The aim is to find, among 11 crystals of space group P3m1, a crystal whose minimum direct gap is 3.5 eV within 0.1 eV. We use PBEsol in GPAW and calculate one candidate at a time. Below, each candidate is shown with its mean atomic mass, which is known beforehand.

```
candidate    mean atomic mass (u)
Zn5Cd3S8                     57.5
Zn6TeSe3S2                   68.4
Zn5PbTe6                    108.3
Si2PbC3                      49.9
CsRb3CuIrC4                  69.3
Zn2HgTe3                    119.0
MgCd3Sn4O8                   60.3
ScAlO3                       24.0
Cd5PbS6                      80.1
Y2AsN                        66.7
Al3AsP2                      36.3
```

In earlier results for crystals of space group P3m1, a higher mean atomic mass usually came with a smaller minimum direct gap. The search makes use of this.

1. For Cd5PbS6, the first candidate, the minimum direct gap is 1.1 eV.
2. Too low, so we pick a lower mean atomic mass. For ScAlO3, with 24.0 u, we get 3.5 eV.

This crystal is the one we were looking for.